We searched 10 crystals with the rock-salt structure for an elastic constant C12 of 41.7 GPa within 4.0 GPa, running LDA in GPAW on one candidate at a time. Earlier calculations had given the mean nearest-neighbour distance for every candidate, as listed below.

| candidate | mean nearest-neighbour distance (Å) |
|---|---|
| ScP | 2.60 |
| ScAs | 2.68 |
| ScSb | 2.87 |
| TaC | 2.20 |
| ScBi | 2.94 |
| ZnTe | 2.79 |
| CeTe | 3.09 |
| GeTe | 2.92 |
| ScN | 2.21 |
| MgSe | 2.70 |

In earlier results for crystals with the rock-salt structure, the elastic constant C12 was mostly lower when the mean nearest-neighbour distance was larger. The candidates were chosen with this in mind. We started with ScBi, which gave 23.2 GPa. The result was below the target, so ZnTe came next, at a smaller mean nearest-neighbour distance of 2.79 Å. It gave 41.9 GPa. This crystal was the one sought, which ended the search.